## The maximum zone-centre phonon frequency without LO shift of crystals that contain strontium and the choice of a candidate

Here the task is to find, among 14 crystals that contain strontium, a crystal with a maximum zone-centre phonon frequency without LO shift of 695.97 cm⁻¹, within 20.00 cm⁻¹. The maximum zone-centre phonon frequency without LO shift is calculated in the unnamed plane-wave code with PBEsol, candidate by candidate.

Previous calculations provide the bulk modulus for all candidates.

| candidate | bulk modulus (GPa) |
|---|---|
| SrMnSeO6 (P312) | 116.0 |
| SrZnF4 (Cmc2_1) | 70.5 |
| SrAl2 (cubic Laves) | 51.6 |
| CsSrI3 (cubic perovskite) | 14.8 |
| SrYbMg4Sb4 (P2/m) | 42.4 |
| SrMg2InSn (I4mm) | 40.9 |
| Sr2TiNbO6 (I4/m) | 178.8 |
| Sr3Al2O6 (I4/mmm) | 130.6 |
| Sr2ScNbO6 (Fm-3m) | 163.8 |
| SrGa2Pt3 (P6/mmm) | 143.7 |
| Sr2MnSnO6 (P-3m1) | 71.5 |
| SrTi2PbO6 (P4/mmm) | 188.2 |
| Sr3NiO4 (Pm-3m) | 101.9 |
| Ba2SrTi3O9 (P-3m1) | 182.0 |

Previous results for crystals that contain strontium show bulk modulus and maximum zone-centre phonon frequency without LO shift rising mostly together, those with a higher bulk modulus having a higher maximum zone-centre phonon frequency without LO shift. This guides the selection. The search starts with Sr2TiNbO6, which gives 782.28 cm⁻¹. The value exceeds the target, so the search moves to a lower bulk modulus, taking Sr2ScNbO6 (163.8 GPa). Its result is 851.94 cm⁻¹. Against the rule of thumb, Sr2ScNbO6 moved the value away from the target. The bulk modulus alone does not decide the result, and the search continues. Since the value is too high, Sr3Al2O6 is chosen next for its lower bulk modulus of 130.6 GPa. It yields 719.46 cm⁻¹. The last two results, joined by a straight line, point to a bulk modulus of about 124.7 GPa. The next candidate is SrMnSeO6, whose bulk modulus of 116.0 GPa comes closest, and it gives 699.38 cm⁻¹. This crystal is therefore the one sought, and the search ends.